We sought the strain along [001] under uniaxial stress at which the transverse strain of GaInCu2O4 (C2/m) reaches −0.23 % to within 0.05 %, using PET-OMAD-S calculations in UPET. Runs are available at -2, -1, +1 and +2 % and at no other settings.

We began at −1 %, which yielded 0.26 %. The value obtained so far was too high. Since a crystal that is stretched in one direction usually shrinks across it, the next run used +1 %, which gave −0.26 %. With −0.26 % at +1 %, the target was met. In total, two runs were required.